## Matching a target formation energy among crystals of space group P4_2/nmc

The target was a formation energy of -0.46 eV/atom, within 0.10 eV/atom, among 8 crystals of space group P4_2/nmc. Each candidate was calculated separately with PBEsol in CP2K 2026.2.

Earlier calculations had already given the mean nearest-neighbour distance of every candidate. These values were as follows.

```
candidate	mean nearest-neighbour distance (Å)
ZrO2	2.088
KClO4	1.727
CsClO4	1.787
RbClO4	1.755
LiClO4	1.587
NaClO4	1.668
HfO2	2.047
TiO2	1.894
```

The choice of candidates followed earlier results for crystals of space group P4_2/nmc, in which a larger mean nearest-neighbour distance mostly came with a lower formation energy.

The search started with TiO2, for which the result was -3.04 eV/atom.

This was too low, so a crystal with a smaller mean nearest-neighbour distance came next: LiClO4, with 1.587 Å. It gave -0.48 eV/atom.

This crystal met the tolerance, and the search stopped after two runs.